### Selecting among films with (010) faces by electron affinity

We look among 9 films with (010) faces for one with an electron affinity of 3.606 eV, to within 0.080 eV. Each candidate is calculated separately with PBE+rVV10L in VASP. Before these calculations, all structures had been relaxed with PBEsol. The table below lists the band gap of each candidate, taken from earlier calculations.

| candidate | crystal structure | film | band gap (eV) |
|---|---|---|---|
| SnPb5Se6(010) | C2/m | 12.9 Å | 0.54 |
| Sc5Al5In10Sb4N16(010) | – | 8 Å, Sb at the surface | 0.91 |
| AlGaInAs3(010) | Imm2 | 8.2 Å | 0.96 |
| ScAlIn2N4(010) | – | 8 Å, N at the surface | 1.17 |
| RbYCdAs2(010) | Cmc2_1 | 15.0 Å | 0.28 |
| Ge2Sb2Te5(010) | Cm | 6.0 Å | 0.51 |
| AlGa2As3(010) | Imm2 | 6.0 Å | 0.21 |
| PbF2(010) | Pnma | 7.7 Å | 4.35 |
| Ca2SnO4(010) | Pbam | 9.7 Å | 2.69 |

For films with (010) faces, previous results indicate that the electron affinity mostly falls as the band gap rises: a larger band gap tends to mean a smaller electron affinity. The choice of candidate follows this trend.

Starting with PbF2(010), we obtain 2.235 eV.

That is below the target, so the next candidate should have a smaller band gap: ScAlIn2N4(010), whose band gap is 1.17 eV. It gives 3.732 eV.

Too high. We move to a crystal with a larger band gap, namely Ca2SnO4(010) (2.69 eV), which gives 2.508 eV.

Based on the results so far and the rule used to guide the search, the crystal we want should have a band gap between 1.17 eV and 2.69 eV. None of the remaining untried candidates falls in that range. The closest result was that of ScAlIn2N4(010), at 3.732 eV.